## Finding a crystal with a given effective electron mass among crystals of space group Pmm2

The aim of this search is to find which of 9 crystals of space group Pmm2 has an effective electron mass of 0.14 mₑ, within 0.01 mₑ. The effective electron mass is calculated with r2SCAN in VASP 6.6.1 for one candidate at a time.

For each candidate, the band gap is already known from earlier calculations. These values are listed below.

| candidate | band gap (eV) |
|---|---|
| RbYTeO | 0.5 |
| MnCd3Te4 | 1.5 |
| In3AsP2 | 0.7 |
| Mg2Cd2Te3S | 1.6 |
| Mg3AsP | 1.7 |
| TiSi2Ge4SnO16 | 2.2 |
| Mg2Hg2Te3S | 0.8 |
| Mg2Zn2Te3S | 1.6 |
| MnCd3Se4 | 1.2 |

For crystals of space group Pmm2, it is known from earlier results that the band gap and the effective electron mass mostly rise together: those with a larger band gap tend to have a larger effective electron mass. This served as a guide in choosing. Starting with In3AsP2, the calculated effective electron mass is 0.05 mₑ. As this is below the target, the next candidate is MnCd3Se4, whose band gap of 1.2 eV is larger. Its calculation yields 0.14 mₑ. This value meets the target within the tolerance, so this crystal is the one being looked for.